At what strain along [001] under uniaxial stress does the mean nearest-neighbour distance of Ga2AsP (Cm) reach 2.408 Å, to within 0.001 Å? We answer this with calculations using MACE-MPA-0 in MACE 0.3.16. The choice is restricted to -1.6, -0.8, 0, +0.8 and +1.6 %, since these are the only settings at which a run can be made.

The search opens with a run at 0 %, which gives 2.411 Å. So far the value is too high. Physics gives a clear hint here: stretching a crystal usually moves its atoms apart. Following that hint, we move to −0.8 % and obtain 2.408 Å. That is close enough to the target of 2.408 Å, so we stop.